Biaxial strain in the (001) plane required for a given mean nearest-neighbour distance in CuO (P4_2/mmc)

Calculations with MACE-MPA-0 in MACE 0.3.16 locate the biaxial strain in the (001) plane that brings the mean nearest-neighbour distance of CuO (P4_2/mmc) to 1.969 Å, within 0.001 Å. Results are available solely for 0, +1, +2 and +3 %.

Run one, at +3 %, gives 1.976 Å. It is known that stretching a crystal usually moves its atoms apart. As the value obtained so far is too high, +2 % is chosen next and yields 1.970 Å. This meets the target within the tolerance and concludes the search.